### Selecting one of the crystals of space group Cm by volume per atom

I looked among 10 crystals of space group Cm for a volume per atom of 16.13 Å³, within 0.60 Å³. The volume per atom was calculated for one candidate after another, with PBE in GPAW.

I already had the mean atomic mass for each candidate, as given below.

```
candidate      mean atomic mass (u)
YAl2In3N6                        48
TaNbAs3P                         88
SiGe2Pb                          95
Ag2As2Te3S3                      84
Al8Si2GeC3                       27
VMn2PO7                          28
GeSnS2                           64
Al3In3Bi3AsP2                    99
Al6Sb2As3P                       55
Ga5In2As7                        79
```

For crystals of space group Cm, earlier results indicate that a higher mean atomic mass mostly goes with a larger volume per atom, and I chose the candidates with this in mind. My first calculation was for Al3In3Bi3AsP2. The result is 30.06 Å³. The result lies above the target, so the next candidate was Al6Sb2As3P, with a lower mean atomic mass of 55 u. Its result is 25.10 Å³. Too high, so I looked for a lower mean atomic mass and took Al8Si2GeC3 (27 u). The result is 16.12 Å³. This is the crystal sought, with a value that matches 16.13 Å³ within the tolerance.